### Picking a crystal by volume per atom from crystals that contain copper

Target: a volume per atom of 11.85 Å³ (tolerance 0.50 Å³) among 15 crystals that contain copper. I run LDA in VASP on one candidate after another. The mean atomic mass of each candidate, known before the search:

| candidate | mean atomic mass (u) |
|---|---|
| NiCu2Sn (Pm) | 76.1 |
| TaAlCuAg (F-43m) | 94.8 |
| HfZnCu2Se4 (I-4) | 85.9 |
| TiCu4S4 (I-42m) | 47.8 |
| Cu2SeBr2 (Pmmm) | 73.2 |
| GaInCu2O4 (P2/m) | 47.0 |
| Cu3SbTe4 (I-42m) | 102.8 |
| Mg4CdCuO6 (P2/m) | 30.8 |
| Al2CuAg (P4mm) | 56.3 |
| TaCuRh3W (R3m) | 122.8 |
| CuBiSeO (P4/nmm) | 91.9 |
| Al8Ni6CuPt (Pmmm) | 51.7 |
| CdCu2SnSe4 (I-42m) | 84.3 |
| Al3Cu3Pt2 (P-6m2) | 82.7 |
| Al2CuIr (Heusler) | 77.4 |

I go by a trend from earlier results for crystals that contain copper: the ones with a higher mean atomic mass mostly also have a larger volume per atom.

I begin with TiCu4S4 and get 16.22 Å³.

The result is too high. Next is Mg4CdCuO6, with a mean atomic mass of 30.8 u, which is lower. It gives 9.75 Å³.

Drawing a straight line through the last two points, I expect the target near a mean atomic mass of 36.3 u. I take GaInCu2O4 (47.0 u) and get 11.91 Å³.

It matches 11.85 Å³ within the tolerance, so this is the crystal I wanted.